### Screening crystals that contain germanium by minimum direct gap

We have been working through 9 crystals that contain germanium to find one with a minimum direct gap of 3.4 eV, within 0.1 eV, by calculating the minimum direct gap of each candidate in turn with optB88-vdW in CP2K 2026.2.

The table below lists the mean nearest-neighbour distance of the candidates, taken from calculations carried out earlier.

```
candidate	structure	mean nearest-neighbour distance (Å)
Ge2Sb2Te5	P-3m1	3.05
SiGeSnN4	Cm	1.93
Hf3GeO8	P2/m	2.01
Ge4PbTe2Se3	R3m	2.83
Ge3I4Br2	P-3m1	3.01
Ti3GeO8	P3m1	1.79
Ti3GeO8	C222	1.93
GeSnN2	I-42d	2.08
SiGe	Pmm2	2.40
```

For crystals that contain germanium, previous results indicate that the minimum direct gap tends to be smaller where the mean nearest-neighbour distance is larger, and the choice of the next candidate followed this trend.

The first candidate was SiGeSnN4, whose minimum direct gap came out as 0.9 eV. With the value below the target, we moved to Ti3GeO8 (P3m1), whose mean nearest-neighbour distance of 1.79 Å is smaller, and found 3.4 eV. That matches the target of 3.4 eV, and the search was complete.